The target is a maximum zone-centre phonon frequency without LO shift of 137.33 cm⁻¹ for Ga2Au (antifluorite), with a tolerance of 2.00 cm⁻¹. The pressure is varied, and each setting is calculated with MACE-MPA-0 in MACE 0.3.16. Only the values 0, 2.5, 5 and 10 GPa can be sampled in the calculations.

At 0 GPa, the first run gives 132.10 cm⁻¹. Run one used the outermost setting, and the value came out too low. The remaining settings are all on one side. The search moved to 5 GPa. This run gave 152.80 cm⁻¹. The results at 0 GPa and 5 GPa bracket the target. A run at 2.5 GPa, between them, gives 142.79 cm⁻¹. We found no setting that fits. 0 GPa and 2.5 GPa are neighbouring settings, and their results bracket the target of 137.33 cm⁻¹. Both fall outside the tolerance. 0 GPa gives the closest value, 132.10 cm⁻¹. A straight line between the two results meets the target at about 1.2 GPa.